Goal for SiGeSn2 (P-4m2): find the biaxial strain in the (001) plane that gives a density of 4.896 g/cm³, to within 0.006 g/cm³. Runs are done in GPAW 26.7.0 at the PBE+D3 level. The available settings are -1, -0.5, 0, +0.5 and +1 %, and no others can be run.

First run at −0.5 %: 4.953 g/cm³. Current value too high. As stretching a crystal usually lowers its density, 0 % is the setting to try now. It gives 4.925 g/cm³. On a linear estimate the target lies at about +0.52 %. The closest setting that can be run is +0.5 %: 4.900 g/cm³. Close enough to 4.896 g/cm³. Stopped after three runs.